One candidate at a time, PBE calculations in VASP 6.6.1 are used to find which of 11 crystals of space group P-3c1 reaches a minimum direct gap of 4.66 eV, to within 0.10 eV.

For reference, the formation energy of each candidate, known from previous calculations, is tabulated here.

```
candidate	formation energy (eV/atom)
MgSc2Si2O8	-2.9978
BaSc2Si2O8	-3.1328
CaGa2Si2O8	-2.5348
Sc2CdSi2O8	-2.7556
CaSc2Si2O8	-3.1193
Mg4Ta2O9	-2.8522
Mg4Bi2O9	-1.8673
CaIn2Si2O8	-2.3559
Mg4Sb2O9	-2.1778
CaAl2Si2O8	-3.0085
Mg4V2O9	-2.5625
```

For crystals of space group P-3c1, a higher formation energy has mostly been found together with a smaller minimum direct gap in earlier results. The next candidate was selected on this basis.

Mg4Ta2O9 is calculated first: 4.25 eV.

To raise the value, CaAl2Si2O8 is calculated (formation energy -3.0085 eV/atom, lower): 4.73 eV.

This matches the target within the tolerance, and the search ends with this crystal.